To find the biaxial strain in the (110) plane at which CdZnS2 (P-4m2) has an in-plane stress of -0.67 GPa within 0.07 GPa, runs at several settings are calculated with PBE+D3 in GPAW 26.7.0. Calculations are available only at -1, -0.5, +0.5 and +1 %.

The search begins at +0.5 %, which gives 0.33 GPa. So far the value is too high. It is known that more stretching needs more tensile stress, and this points to -0.5 % as the next setting. The calculation there gives -0.34 GPa. A linear estimate from the two latest runs gives about -0.99 %. Running at -1 %, the closest available setting, yields -0.69 GPa. The target is reached within the tolerance, and the search finishes here.